Which of 16 films that contain antimony has a surface energy of 0.84 J/m², within 0.05 J/m²? We calculate the surface energy one candidate at a time with r2SCAN in VASP 6.6.1. The table below gives the mean nearest-neighbour distance of each candidate, taken from earlier calculations.

| candidate | crystal structure | film | mean nearest-neighbour distance (Å) |
|---|---|---|---|
| Na3Sb(0001) | P6_3/mmc | 4.8 Å | 3.042 |
| KSbS2(001) | C2/c | 11.7 Å | 2.608 |
| MgCuSb(110) | half-Heusler | 10.9 Å | 2.614 |
| BaCdSbF(100) | P4/nmm | 6.8 Å | 2.696 |
| AlGa2SbAs2(100) | I-4m2 | 8.2 Å | 2.475 |
| Na3SbS4(001) | I-43m | 17.8 Å | 2.561 |
| Al5SbAs2P2(010) | Imm2 | 8.1 Å | 2.408 |
| GeSb2Te2Se2(10-11) | R-3m | 10.6 Å | 2.711 |
| Al2GaSb2As(100) | Imm2 | 8.6 Å | 2.515 |
| SrCu2Sb2(100) | P4/nmm | 4.5 Å | 2.674 |
| MgSb2O6(100) | P4_2/mnm | 9.5 Å | 1.959 |
| Al2GaSb3(11-20) | P3m1 | 4.3 Å | 2.613 |
| SbO2(110) | C2/c | 7.9 Å | 1.955 |
| AlBSbN(11-20) | P3m1 | 5.1 Å | 1.760 |
| KSb2(010) | C2/m | 8.4 Å | 3.050 |
| Al3Ga2Sb4P(11-20) | R3m | 6.4 Å | 2.561 |

Previous results for films that contain antimony suggest that their surface energy mostly falls as the mean nearest-neighbour distance rises, being lower where the mean nearest-neighbour distance is larger. This relation guided which candidates were tried.

Starting with SbO2(110), the calculated surface energy is 1.29 J/m².

The value exceeds the target, so the next candidate has a larger mean nearest-neighbour distance. This is Al5SbAs2P2(010), with 2.408 Å, and it gives 0.83 J/m².

That places it within the tolerance, and the search concludes after two runs.